Search over share of Ti replaced by Ta for TiSi2 (Fddd), target lattice parameter b 8.3219 Å within 0.0100 Å, using SCAN+rVV10 in VASP. Runs are possible only at 0, 25, 50, 75 and 100 %.

Run 1, at 25 %, gives 8.2500 Å. The value is below target. One run does not show which way to go, so 0 % is tried next, giving 8.2377 Å. The step went the wrong way, so next is 75 % on the other side: 8.3242 Å. The target of 8.3219 Å is met within tolerance, so the search stops here. Interpolated between the runs, the setting for exactly 8.3219 Å is about 73.5 %.

The runs described above are listed below in the order they were made.

| share replaced (%) | b (Å) |
|---|---|
| 25 | 8.2500 |
| 0 | 8.2377 |
| 75 | 8.3242 |